Sought: the biaxial strain in the (0001) plane that gives YScGaN3 (P3m1) an effective hole mass of 0.593 mₑ ± 0.001 mₑ. Method: PBEsol. Program: ABINIT. Calculations are available only at -2.25, -1.5, -0.75 and 0 %.

The search begins at 0 % with a result of 0.638 mₑ.

The value from the first run, taken at the outermost setting, was too high. This left one side of the range open, and −1.5 % was tried next, with the result 0.594 mₑ.

This meets the target within the tolerance. No further runs were made.